Sought: the biaxial strain in the (100) plane that gives Sr2HfRuO6 (C2/m) a strain normal to the plane of −0.507 %, within 0.100 %. All runs were made with PBE in Quantum ESPRESSO 7.5. No settings other than -2, -1, +1 and +2 % were considered in the calculations.

The search is started at −2 %, where 1.128 % is obtained.
The next run used −1 %, which gave 0.549 %. This setting was chosen on the side indicated by physics, since a crystal that is stretched in a plane usually gets thinner across it and the preceding value was too high.
By a linear estimate from the last two runs, the target lies at about +0.8 %. The run is made at the nearest available setting, +1 %, and gives −0.528 %.
The deviation from the target is within the tolerance. The search was therefore closed.